**Selecting a crystal by volume per atom among crystals that contain selenium**

Among 13 crystals that contain selenium, a crystal with a volume per atom of 24.36 Å³, within 0.40 Å³, is sought. Each volume per atom comes from a rev-vdW-DF2 calculation in VASP 6.6.1, done one candidate after another.

For every candidate, the mean atomic mass is known in advance:

| candidate | mean atomic mass (u) |
|---|---|
| BSe (P-3m1) | 45 |
| BeSe (NiAs type) | 44 |
| Ga2Se5 (C2/m) | 76 |
| Cu2SeS (P3m1) | 60 |
| VMo3SeS7 (P3m1) | 54 |
| TiMo2Se6 (P-3m1) | 79 |
| ReWSe4 (P2_1/m) | 114 |
| Pb3SeO6 (P2_1/m) | 80 |
| ZrHf4Se10 (C2/m) | 106 |
| Re2TeSeS2 (P3m1) | 107 |
| ZnSnSeS (R3m) | 74 |
| CuBiSeCl2 (Cmcm) | 84 |
| In3BiTe4Se2 (R3m) | 122 |

The choice is guided by earlier results for crystals that contain selenium: those with a higher mean atomic mass mostly have a larger volume per atom. First, BSe is calculated, giving 16.41 Å³. Since the result is too low, ZrHf4Se10 is chosen for its higher mean atomic mass (106 u). It gives 24.91 Å³. Too high. Next comes CuBiSeCl2, whose mean atomic mass is lower at 84 u, and it gives 23.05 Å³. The search ends without a match. Based on the results so far and the rule guiding the search, the wanted crystal should have a mean atomic mass between 84 u and 106 u, but none of the untried candidates falls in that range. The closest result was that of ZrHf4Se10, at 24.91 Å³.